**Finding the thickness of a film with (001) faces at which TiSi (Pnma) reaches a target density of states near the Fermi level**

For TiSi (Pnma), the aim is to find the thickness of a film with (001) faces at which the density of states near the Fermi level comes to 0.753 states/eV per atom, within 0.020 states/eV per atom, using PBE calculations in GPAW. Prior to the calculations reported here, each structure was relaxed with LDA. Only the settings 4.9, 7.4, 9.9 and 12.3 Å were available for the runs.

The first run, at 7.4 Å, gives 1.007 states/eV per atom.

One run does not reveal in which direction a lower value lies, so a second run is made at 12.3 Å. The result is 0.757 states/eV per atom. The tolerance is satisfied at this point, which concludes the search.